Selecting from crystals that contain tin by band gap

Target: band gap of 4.180 eV ± 0.100 eV among 10 crystals that contain tin. Candidates are calculated one by one with PBEsol in ABINIT.

The candidates and their formation energies, as found in earlier calculations, are as follows.

| candidate | formation energy (eV/atom) |
|---|---|
| Sr2HfSnO6 (I4/m) | -2.89 |
| GeSnSe2 (P4/mmm) | -0.31 |
| SiSn (rock salt) | 0.27 |
| SnSiO4 (F-43m) | -1.99 |
| KSnAs (P6_3mc) | -0.39 |
| BaCaSn2O6 (Pm) | -2.20 |
| TiPd2Sn (Heusler) | -0.63 |
| Ti2SnPb3O9 (P4mm) | -2.05 |
| CuAg2Sn (Heusler) | 0.10 |
| MgAgSn (half-Heusler) | -0.20 |

The choice of candidates follows a trend seen earlier for crystals that contain tin. Those with a higher formation energy mostly have a smaller band gap.

First candidate: BaCaSn2O6, band gap 1.020 eV. The result is too low. Moving to a lower formation energy, Sr2HfSnO6 at -2.89 eV/atom gives 4.127 eV. This crystal meets the target within the tolerance. The search stops here.